# Screening crystals of space group R3m that contain carbon for a target Young's modulus

Which of 11 crystals of space group R3m that contain carbon has a Young's modulus of 246.20 GPa, within 10.00 GPa? Candidates are calculated one at a time with MACE-MPA-0 in MACE. The formation energy of every candidate is known from earlier calculations and is listed below.

| candidate | formation energy (eV/atom) |
|---|---|
| Ti7VC4 | -0.6407 |
| Sc2Hf3C4N | -1.0346 |
| HfTiWC2 | -0.5831 |
| HfTiC | -0.6570 |
| ZnSnTeC | 0.4359 |
| HfVCN | -1.0482 |
| Si8SnC | 0.2528 |
| VGaC2 | 0.2862 |
| TaAlWC | -0.2272 |
| Ti3Nb2C2N3 | -1.1729 |
| TaNbSiC | -0.4632 |

In earlier results on crystals of space group R3m that contain carbon, formation energies and Young's moduli mostly move in opposite directions, a higher formation energy going with a lower Young's modulus. The search relies on this.

ZnSnTeC comes first and gives 40.54 GPa.

This is too low, so the next candidate has a lower formation energy: HfTiWC2, with -0.5831 eV/atom. It gives 252.57 GPa.

With this crystal the target 246.20 GPa is met, and the search ends after two runs.